**HfTiCN (P4/mmm): reaching a set volume per atom by adjusting biaxial strain in the (001) plane**

For HfTiCN (P4/mmm), I want to know at which biaxial strain in the (001) plane the volume per atom equals 11.52 Å³ to within 0.03 Å³. I run VASP with PBE at a series of settings to find out. For this question I am limited to the settings -1, 0, +1 and +2 %, and I cannot place runs between them.

My first calculation was at 0 %. The result is 11.16 Å³. The value so far was too low. Since stretching a crystal usually gives it more volume, I moved to +1 %, on the side this points to, and obtained 11.35 Å³. Fitting a line to the last two runs puts the target at about +1.9 %, so I went to +2 % as the nearest setting. It gives 11.53 Å³. This is within the tolerance, so I stopped the search after three runs.

The following table gathers the runs discussed above, listed in the sequence in which I performed them.

\begin{tabular}{lr}
\hline
strain (\%) & volume per atom (Å³) \\
\hline
0 & 11.16 \\
1 & 11.35 \\
2 & 11.53 \\
\hline
\end{tabular}